# Strain along [0001] under uniaxial stress needed for a given effective hole mass in RbBe2BO3F2 (R32)

The question here is at which strain along [0001] under uniaxial stress the effective hole mass of RbBe2BO3F2 (R32) reaches 2.538 mₑ, within 0.005 mₑ. It is answered with LDA calculations in VASP. All structures were first relaxed with PBEsol, and the properties were then calculated on those geometries. Calculations for this entry are available only at -3, -2, -1 and 0 %.

The opening run is made at 0 % and comes out at 2.487 mₑ.

The opening run sat at the end of the available range and fell short of the target. Only one direction is left to try, so -2 % follows, with a result of 2.551 mₑ.

The results at -2 % and 0 % enclose the target. The run at -1 %, which lies between them, comes out at 2.538 mₑ.

This result lies within the tolerance, and the search ends.